At what thickness of a film with (100) faces does the mean nearest-neighbour distance of NaAlSi (P4/nmm) reach 2.7040 Å, to within 0.0040 Å? This is answered with a series of PET-MAD-S 1.6 calculations in UPET 0.3.1. Calculations can be carried out only at 4.1, 8.2, 12.3 and 16.4 Å, so any answer is restricted to these settings.

A first calculation at 4.1 Å returns 2.6230 Å. With the first run at the limit of the range giving too low a value, the remaining settings all lie on one side of it. Of these, 8.2 Å is taken next. The result is 2.6888 Å. The step was not large enough. Going on to 12.3 Å gives 2.7053 Å. This meets the target of 2.7040 Å within the tolerance, which concludes the search.

The table below lists every run described above, in the order in which it was carried out.

```
thickness (Å)	mean nearest-neighbour distance (Å)
4.1	2.6230
8.2	2.6888
12.3	2.7053
```